Screening films with (111) faces for a given ionisation energy

The aim is to find, among 10 films with (111) faces, one with an ionisation energy of 5.1 eV (tolerance 0.2 eV). Each candidate is calculated in turn with HSE06@PBE in GPAW. These calculations use structures relaxed with PBE.

Below are the band gaps of the candidates, as found in earlier calculations.

| candidate | crystal structure | film | band gap (eV) |
|---|---|---|---|
| Si4H(111) | – | 13 Å, H-capped, H at the surface | 1.62 |
| RbKS(111) | – | 9 Å, K at the surface | 2.76 |
| Mg2Ge(111) | antifluorite | 14.8 Å | 0.86 |
| CsRbS(111) | – | 9 Å, Cs at the surface | 2.35 |
| Cd3Br2F4(111) | – | 10 Å, Br at the surface | 3.12 |
| Cs2PbCl6(111) | Fm-3m | 12.5 Å | 2.69 |
| Rb2TeCl6(111) | Fm-3m | 12.2 Å | 3.52 |
| Rb2S(111) | – | 9 Å, Rb at the surface | 2.58 |
| Si(111) | diamond | 9.5 Å, H-capped | 1.75 |
| CaF2(111) | fluorite | 6.4 Å | 8.55 |

Earlier results show that, for films with (111) faces, the ionisation energy is mostly higher when the band gap is larger. This guides which candidate comes next.

For Rb2TeCl6(111), the first candidate, the result is 6.8 eV. Too high. Next is Si(111), with the smaller band gap of 1.75 eV, giving 5.2 eV. The target, 5.1 eV, is met within tolerance, so the search ends with this crystal after two runs.